The question is at which strain along [010] under uniaxial stress the volume per atom of WMo (Ama2) reaches 16.205 Å³, within 0.009 Å³. I answered it with PBE calculations in CP2K. For this one, runs can be done at -1.2, 0, +1.2 and +2.4 % and nowhere in between.

A first calculation at 0 % comes out at 16.266 Å³.

The value so far is too high. Since stretching a crystal usually gives it more volume, the next setting to try is -1.2 %, and that gives 16.206 Å³. That is within the tolerance, so the search stops here.